# A computational search of crystals of space group P3m1 for a specified elastic constant C13

Which of 8 crystals of space group P3m1 has an elastic constant C13 of 33 GPa, within 3 GPa? We calculate the elastic constant C13 one candidate at a time with PET-OMAD-S+D3(BJ) in UPET. The candidates and their volume per atom, as obtained in earlier calculations, are:

\begin{tabular}{lr}
\hline
candidate & volume per atom (Å³) \\
\hline
MgZn5Te3Se3 & 24.980 \\
AlIn2Sb3 & 31.537 \\
W2Mo2TeSe6S & 18.922 \\
ScInN2 & 14.463 \\
Zn3Te2S & 24.122 \\
SiSnC2 & 12.831 \\
Ga3AlN4 & 10.965 \\
Mg3Te2S & 28.310 \\
\hline
\end{tabular}

Among crystals of space group P3m1, previous calculations indicate that those with a larger volume per atom tend to have a lower elastic constant C13. The search uses this trend. The first candidate is ScInN2, with an elastic constant C13 of 113 GPa. Since the value lies above the target, we choose AlIn2Sb3, a crystal with a larger volume per atom (31.537 Å³). It returns 28 GPa. A linear estimate from the last two results places the target near a volume per atom of 30.533 Å³. The closest remaining candidate, Mg3Te2S at 28.310 Å³, yields 31 GPa. With the target of 33 GPa met, this crystal is the one sought, found after three runs.